This search concerns BN (P6_3/mmc): which biaxial strain in the (0001) plane gives a volume per atom of 8.787 Å³, within 0.020 Å³? Each run is a rev-vdW-DF2 calculation in VASP. The settings available for the runs are -0.75, 0, +0.75 and +1.5 %, and no others.

We start at 0 % and get 8.931 Å³.
The value so far is too high. Since stretching a crystal usually gives it more volume, we move to -0.75 %, which gives 8.787 Å³.
That is within the tolerance, and the search ends after two runs.